The task is to locate the pressure for which the lattice parameter b of WSnO5 (Pmn2_1) equals 3.8528 Å, with a tolerance of 0.0020 Å. All runs use r2SCAN in VASP. Runs can be carried out at 0, 3, 6 and 9 GPa, and at no other settings.

For the first run, at 0 GPa, the value obtained is 3.8706 Å.

Given that pressure usually shortens the lattice parameters, and that the present value is too high, the setting 3 GPa follows. Its result is 3.8528 Å. The result is close enough to the target value of 3.8528 Å, so the search ends after two runs.